Setting the band gap of SrCa2F6 (P-3m1) by adjustment of the biaxial strain in the (0001) plane

For SrCa2F6 (P-3m1), the aim is a band gap of 7.072 eV, within 0.010 eV, and the quantity to be varied is the biaxial strain in the (0001) plane. The calculations were carried out at the PBEsol level in the unnamed code. Calculations are, however, available only at -3.6, -2.4, -1.2 and 0 %, so the answer must be drawn from these settings alone.

The first run, at 0 %, gives 6.999 eV.
-2.4 % is taken next, because the first run, made at the outermost setting, returned a value that was too low and so left only one direction open. The value at -2.4 % is 7.131 eV.
On a linear estimate, the target should be met at approximately -1.3 %. The closest setting on offer is -1.2 %, and there the result is 7.067 eV.
The target of 7.072 eV is thereby met to within the tolerance, and the search stops here.